Search over biaxial strain in the (100) plane for a chosen minimum direct gap of Zn2CdTe3 (C222_1)

Using revPBE+D3 in SIESTA 5.4.2, I searched for the biaxial strain in the (100) plane at which Zn2CdTe3 (C222_1) has a minimum direct gap of 1.044 eV, to within 0.008 eV. The available runs cover 0, +0.75, +1.5 and +2.25 % and nothing in between.

The run at 0 % comes out at 1.213 eV. My first run used a setting at one end of the available range, and the value came out too high. That left only the settings on one side. I ran +0.75 % next, and it gave 1.160 eV. By a linear estimate from the last two runs, the target lies near +2.39 %. I run the closest available setting, +2.25 %, and get 1.044 eV. This lies close enough to the target of 1.044 eV, and I stopped after three runs.